To find a crystal with a band gap of 2.87 eV, within 0.09 eV, among 8 crystals with the zinc-blende structure, we calculate the band gap of the candidates one by one, with PBEsol+SOC in GPAW. The structures used here were not relaxed with the same method. They had been relaxed earlier with PBEsol.

We already know the mean atomic mass of all candidates, as follows.

| candidate | mean atomic mass (u) |
|---|---|
| InN | 64.41 |
| SnS | 75.38 |
| AlSb | 74.37 |
| MgTe | 75.95 |
| BeSe | 43.99 |
| GaSb | 95.74 |
| BeTe | 68.31 |
| BeS | 20.54 |

Among crystals with the zinc-blende structure, a higher mean atomic mass has mostly gone with a smaller band gap in earlier results. We use this to decide which candidate to try.

For SnS, the first candidate, the band gap is 0.00 eV. Too low. The next candidate, BeS, has a lower mean atomic mass of 20.54 u and gives 2.87 eV. That matches the target of 2.87 eV, so this crystal is the one sought.